We search for the biaxial strain in the (10-10) plane that brings the minimum direct gap of Ge3N4 (P31c) to 2.536 eV ± 0.020 eV. All runs use r2SCAN in the unnamed code. Relaxation of the structures was done earlier with PBEsol, not with the method used here. Calculations can be done at -2, -1, 0, +1 and +2 % only.

A first calculation at +1 % yields 2.651 eV. Too high. A second run at +2 % is needed to see the trend. It gives 2.529 eV.

The target is met within the tolerance, and the search is complete. For exactly 2.536 eV, interpolation between runs gives a setting of about +1.94 %.